# Screening crystals of space group C2/m by formation energy

We look for a formation energy of 0.2560 eV/atom, within 0.0600 eV/atom, among 10 crystals of space group C2/m, calculating one candidate at a time with HSE06 in the unnamed plane-wave code.

Each candidate's mean nearest-neighbour distance is known from earlier calculations and is shown below.

```
candidate   mean nearest-neighbour distance (Å)
La2GaAg3O6                               2.1067
Sn2Te5                                   2.8521
MgSb2O6                                  1.9291
LaGa2Ag3O6                               2.0705
ScIn2Cu3O6                               1.9177
RuGe                                     2.4871
TaAg5                                    2.8098
Sn5PbTe6                                 3.1678
MgBi2O6                                  2.0142
MgAs2O6                                  1.7101
```

We can use a trend from earlier results: in crystals of space group C2/m, a larger mean nearest-neighbour distance usually comes with a higher formation energy.

The calculation for MgAs2O6, the first candidate, gives −1.5026 eV/atom. That is too low, so the next crystal should have a larger mean nearest-neighbour distance: TaAg5, with 2.8098 Å. It gives 0.2534 eV/atom. That is close enough to the target of 0.2560 eV/atom, so this crystal is the answer.